### Thickness of a film with (001) faces required for a target mean nearest-neighbour distance in Pd2SiGe (P2_1)

This section finds, by PET-OMat-S calculations in UPET 0.3.1, the thickness of a film with (001) faces at which the mean nearest-neighbour distance of Pd2SiGe (P2_1) comes within 0.0040 Å of 2.4696 Å. Calculations are available only at 5.4, 10.7, 16.1 and 21.4 Å.

Starting at 5.4 Å, the value obtained is 2.3943 Å. The value from the first run, taken at the outermost setting, was too low. This left one side of the range open, and 16.1 Å was tried next, with the result 2.4590 Å. A further step in the same direction, to 21.4 Å, gives 2.4700 Å. This is within the tolerance of the target, and the search ends.

Complete list of runs, in order of execution:

```
thickness (Å)  mean nearest-neighbour distance (Å)
5.4                                         2.3943
16.1                                        2.4590
21.4                                        2.4700
```